# Search over biaxial strain in the (100) plane for a set volume per atom of YTaO4 (P2/c)

Goal for YTaO4 (P2/c): find the biaxial strain in the (100) plane that gives a volume per atom of 13.229 Å³, to within 0.050 Å³. Runs are done in MACE at the MACE-MPA-0 level. Runs can be done only at -3, -1.5, 0, +1.5 and +3 %.

At +1.5 % the result is 12.990 Å³. Stretching a crystal usually gives it more volume. With the value too low, that points to +3 % as the next setting. Result: 13.252 Å³.

Close enough to 13.229 Å³. Stopped after two runs. By interpolation, the 13.229 Å³ mark falls near +2.87 %.